Among 13 crystals of three elements, one with an effective hole mass of 0.33 mₑ (tolerance 0.08 mₑ) is sought. Candidates are calculated one after the other with PBE in VASP 6.6.1. These calculations start from structures that had previously been relaxed with PBEsol. The table below gives the band gap of the candidates, as obtained in earlier calculations.

```
candidate	band gap (eV)
Hf3Si3N8 (R3)	2.807
La4Y2O9 (R3)	4.031
GeSb2O5 (Cmc2_1)	2.242
Hf3Si3N8 (P-6)	2.338
B3P2N (Cmc2_1)	1.690
CaZn3O4 (R3m)	1.081
MgGeN2 (R-3m)	2.473
Y2ReO5 (P4/n)	0.858
Sc2GaN3 (I4/mmm)	0.398
Li4HN (I4_1/a)	1.996
Zn8SeS7 (P3m1)	1.680
GeSeS (Pc)	1.791
SiGeO4 (C2/m)	2.999
```

Since earlier results for crystals of three elements show that a larger band gap mostly goes with a larger effective hole mass, the band gap serves as a guide in this search.

1. For Y2ReO5, the first crystal calculated, the result is 1.77 mₑ.
2. That is above the target, so we choose Sc2GaN3, whose band gap of 0.398 eV is smaller. It gives 0.35 mₑ.

This crystal therefore meets the requirement, which completes the search.